Runs with LDA in VASP 6.6.1 are used to find the thickness of a hydrogen-capped film with (11-20) faces at which SiC (wurtzite) reaches a band gap of 3.25 eV. A deviation of up to 0.04 eV is accepted. A prior relaxation with r2SCAN provided the structures for these calculations. Calculations are available only at 4.6, 6.2, 7.7 and 9.2 Å.

The starting point is 7.7 Å. There the value is 2.90 eV. The value so far is below the target. The direction of change is not yet known. A second run at 6.2 Å gives 3.27 eV. This is within the tolerance. The search ends here.